Calculations with PBEsol in the unnamed plane-wave code are used to determine the isotropic strain at which the pressure of SrTe (rock salt) equals -1.56 GPa, within 0.20 GPa. Calculations are available only at the following settings: -1, -0.5, +1.5 and +2 %.

The first run, at -0.5 %, gives 0.56 GPa.

It is known that compressing the lattice raises the pressure. As the value was too high, the search moved to +2 %, and the result was -1.87 GPa.

Linear estimation from the last two runs places the target near +1.68 %. The closest available setting, +1.5 %, gives -1.45 GPa.

This is within the tolerance, and the search was stopped after three runs.